Using r2SCAN in GPAW, we look for the share of O replaced by Cl at which Si3GeO8 (Pmmm) reaches a maximum gap near the Fermi level of 2.432 eV, allowing 0.100 eV either way. The structures used here come from an earlier relaxation with PBE. The available settings are 0, 4.17, 6.25 and 12.5 %, and no others can be run.

Our first run is at 0 %, with a result of 4.368 eV.

With the first run at one end of the range and its value too high, the remaining choices all lie on one side. Running 6.25 % gives 3.094 eV.

A linear estimate from the last two runs gives about 9.5 %. The nearest setting we can use is 12.5 %, and it gives 2.392 eV.

With that, the result is inside the tolerance and no further runs are needed.